We search 10 crystals of space group R-3m for a density of 4.8 g/cm³ within 0.2 g/cm³, running PBEsol in SIESTA 5.4.2 for one candidate after another. The candidates and their known mean atomic masses are listed here.

| candidate | mean atomic mass (u) |
|---|---|
| ZnCu | 64.5 |
| AlGaAg2O4 | 47.1 |
| MnCuS2 | 45.7 |
| Li4PbP2 | 42.4 |
| HfNbO4 | 55.9 |
| CoCuO2 | 38.6 |
| TiNbC2 | 41.2 |
| CaCdF4 | 38.1 |
| Ca2PCl | 36.6 |
| HfTiSe4 | 90.4 |

Among crystals of space group R-3m, a higher mean atomic mass has mostly gone with a higher density in earlier results. The search uses this to pick candidates.

First, ZnCu is calculated, giving a density of 8.8 g/cm³.

The result is above the target. We move to a lower mean atomic mass and try CaCdF4 (38.1 u), which gives 4.8 g/cm³.

The search therefore ends here, with this crystal as the one sought.